To find which of 8 crystals of the NiAs type that contain selenium reaches a density of states near the Fermi level of 0.257 states/eV per atom (within 0.020 states/eV per atom), I calculated candidates one after the other using LDA in SIESTA 5.4.2. From calculations done before, the mean nearest-neighbour distance of each candidate is as follows:

```
candidate  mean nearest-neighbour distance (Å)
GeSe                                      2.81
TiSe                                      2.57
NiSe                                      2.45
PdSe                                      2.62
CdSe                                      2.82
HfSe                                      2.69
SnSe                                      3.00
FeSe                                      2.45
```

To choose, I relied on what earlier results show for crystals of the NiAs type that contain selenium: where the mean nearest-neighbour distance is larger, the density of states near the Fermi level is mostly lower.

I started with NiSe, which gave 0.630 states/eV per atom. That is too high, so the next candidate needed a larger mean nearest-neighbour distance: HfSe, with 2.69 Å. It gave 0.263 states/eV per atom. This one fits, and the search ended after two runs.